We have 12 cadmium-doped crystals and want one whose change in volume per atom is -1.8 %, give or take 0.1 %. We calculate the change in volume per atom for one candidate after another with PET-OMat-S in UPET 0.3.1. Earlier calculations already give the distance to the site's neighbours of each candidate, so we list them here.

| candidate | crystal structure | defect | mean distance to neighbours (Å) |
|---|---|---|---|
| GaPt5P | P4/mmm | Cd-doped, cell of 28 atoms | 2.8731 |
| AlP | zinc blende | Cd-doped, cell of 54 atoms | 2.5242 |
| AlIn2As2P | P3m1 | Cd-doped, cell of 24 atoms | 2.5992 |
| Au2PbP2 | Cmcm | Cd-doped, cell of 30 atoms | 2.5622 |
| SrLiTiH6 | F-43m | Cd-doped, cell of 36 atoms | 1.9757 |
| TiV3Al2C2 | P3m1 | Cd-doped, cell of 32 atoms | 2.8893 |
| SiC | P6_3mc | Cd-doped, cell of 48 atoms | 2.1739 |
| NaCuO | I4/mmm | Cd-doped, cell of 36 atoms | 2.1627 |
| MgAu2Sn2Pb | R3m | Cd-doped, cell of 24 atoms | 3.1989 |
| GaIn2P3 | P3m1 | Cd-doped, +0.5% biaxial strain in the (0001) plane, cell of 24 atoms | 2.5424 |
| La2CuAgSi2 | P-6m2 | Cd-doped, cell of 24 atoms | 2.5442 |
| InAg6Sn | P4/mmm | Cd-doped, cell of 32 atoms | 2.9916 |

We lean on a trend from earlier results. In cadmium-doped crystals, the ones with a larger distance to the site's neighbours mostly show a smaller change in volume per atom, and that tells us where to look.

We begin with Cd-doped Au2PbP2 and get 0.9 %. Too high. We move to a larger distance to the site's neighbours and take Cd-doped MgAu2Sn2Pb, whose distance to the site's neighbours is 3.1989 Å. It gives -1.8 %. That matches what we want, so this crystal is our answer.